### Which of the films with (11-20) faces reaches the wanted electron affinity

Among 9 films with (11-20) faces, one with an electron affinity of 3.547 eV (tolerance 0.040 eV) is wanted. Candidates are calculated singly with PBEsol in GPAW 26.7.0. For each candidate, the band gap is already known from previous calculations:

| candidate | crystal structure | film | band gap (eV) |
|---|---|---|---|
| Ga2PN(11-20) | P3m1 | 5.3 Å | 1.0 |
| GeSnTeSe(11-20) | R3m | 4.2 Å | 0.8 |
| GeSe(11-20) | R3m | 7.8 Å | 0.6 |
| Ag2BrCl(11-20) | R-3m | 5.9 Å | 0.6 |
| Si5Sn(11-20) | P3m1 | 7.9 Å, H-capped | 1.1 |
| Zn2CdTe2Se(11-20) | P3m1 | 4.3 Å | 2.3 |
| Al2AsP(11-20) | P3m1 | 3.9 Å | 2.0 |
| LaLuO3(11-20) | P3m1 | 5.6 Å | 2.5 |
| GeSn2Te2Se(11-20) | P3m1 | 8.5 Å | 0.5 |

In earlier results for films with (11-20) faces, the electron affinity is mostly smaller where the band gap is larger. The search relies on this within these crystals. The first candidate is GeSnTeSe(11-20), with an electron affinity of 3.927 eV. That is too high, so a crystal with a larger band gap comes next: Si5Sn(11-20), with a band gap of 1.1 eV. It gives 3.570 eV. It is the crystal that was looked for, found after two runs.